The question is which of 11 crystals with the rutile structure has a band gap of 5.174 eV, within 0.200 eV. I calculate the band gap with WC in SIESTA, one candidate at a time. The mean atomic mass is already known for every candidate and is listed below.

| candidate | mean atomic mass (u) |
|---|---|
| MgH2 | 8.77 |
| CaCl2 | 36.99 |
| TiO2 | 26.62 |
| PdF2 | 48.14 |
| SiO2 | 20.03 |
| PbO2 | 79.73 |
| HfO2 | 70.16 |
| MgF2 | 20.77 |
| VO2 | 27.65 |
| RuSe2 | 86.34 |
| GeO2 | 34.88 |

Earlier results for crystals with the rutile structure show that those with a higher mean atomic mass mostly have a smaller band gap. This relation guides the choice among the candidates.

Starting with PbO2, I obtain a band gap of 0.000 eV. Below the target, so next comes TiO2, whose mean atomic mass is lower at 26.62 u. It gives 1.796 eV. The value lies below the target, which points to a lower mean atomic mass. The next candidate is SiO2, with 20.03 u, and it yields 5.191 eV. The result meets the target value 5.174 eV, so this is the crystal I was looking for.